## Screening crystals of space group P4mm for a set value of maximum zone-centre phonon frequency without LO shift

Which of 10 crystals of space group P4mm has a maximum zone-centre phonon frequency without LO shift of 342.4 cm⁻¹, within 30.0 cm⁻¹? The maximum zone-centre phonon frequency without LO shift is calculated with PET-MAD-S 1.6+D3(BJ) in UPET, one candidate at a time. The table lists the volume per atom of each candidate, taken from earlier calculations.

| candidate | volume per atom (Å³) |
|---|---|
| Ba2SnPbH8 | 15.333 |
| SrCa2SnF8 | 14.772 |
| Ca2H2BrCl | 17.862 |
| CsNa2CuTe2 | 35.541 |
| Ba2SnPbCl8 | 28.198 |
| Ba2SnPbF8 | 17.167 |
| CsNa2CuSe2 | 30.043 |
| CsNa2CuS2 | 27.350 |
| Ca2CdSnCl8 | 27.153 |
| Ca2SnPbF8 | 14.932 |

For crystals of space group P4mm, earlier results indicate that the maximum zone-centre phonon frequency without LO shift is mostly lower where the volume per atom is larger. This serves as a guide.

The first candidate is Ca2SnPbF8. Its maximum zone-centre phonon frequency without LO shift comes out as 499.8 cm⁻¹. This is too high, so a crystal with a larger volume per atom is next: Ca2H2BrCl, with 17.862 Å³. It gives 1039.1 cm⁻¹. Contrary to the expected tendency, Ca2H2BrCl lies further from the target than before. The volume per atom alone does not decide the outcome, and the search goes on. A value above the target calls for a larger volume per atom. The choice is CsNa2CuSe2, whose volume per atom is 30.043 Å³, and its result is 262.7 cm⁻¹. A straight line through the last two results puts the target at a volume per atom of about 28.793 Å³. Of the remaining candidates, Ba2SnPbCl8 is nearest, with 28.198 Å³. It gives 290.0 cm⁻¹. This is too low, so a crystal with a smaller volume per atom is next: Ca2CdSnCl8, with 27.153 Å³. It gives 325.8 cm⁻¹. The search is complete. This crystal is the one that was looked for.